At which strain along [110] under uniaxial stress does MoSi2 (I4/mmm) have a density of 6.13 g/cm³, within 0.01 g/cm³? To be answered by PBE calculations in VASP 6.6.1. Runs are available only at -0.8, 0, +0.8 and +1.6 %.

First run at 0 % gives 6.20 g/cm³.

Value so far is too high. Since stretching a crystal usually lowers its density, the next setting is +1.6 %, which gives 6.13 g/cm³.

The result is close enough to 6.13 g/cm³. Search ends.